We seek, among 8 sheets that contain bismuth, a crystal whose ionisation energy is 4.83 eV to within 0.03 eV. Each candidate is calculated in turn using PBE+D3 in VASP 6.6.1. All structures had been relaxed with PBE+D3(BJ) before these calculations were made.

The table lists the band gap of every candidate, taken from earlier calculations.

| candidate | form | band gap (eV) |
|---|---|---|
| BiSbTe2Se | 3 layers | 0.3 |
| BiSb3Te4Se2 | 2 layers | 0.4 |
| Bi4BrCl3O4 | 2 layers | 2.5 |
| BiSbTe3 | 3 layers | 0.3 |
| Bi2Te2Se | single layer | 0.9 |
| Bi3SbTe6 | single layer | 0.9 |
| Bi4Te3S3 | single layer | 0.5 |
| Bi2Te3 | 3 layers | 0.5 |

The choice is guided by a trend seen in earlier results for sheets that contain bismuth: a larger band gap mostly comes with a higher ionisation energy.

A first calculation, for Bi2Te2Se, yields an ionisation energy of 5.35 eV. The result exceeds the target. We therefore choose Bi4Te3S3, whose band gap is smaller (0.5 eV), and obtain 5.45 eV. The result for Bi4Te3S3 moved away from the target, against the rule of thumb. The band gap is therefore not the only factor. The search continues. To bring the value down we choose a smaller band gap: BiSbTe2Se has 0.3 eV and gives 4.84 eV. This crystal is the one sought, and the search ends.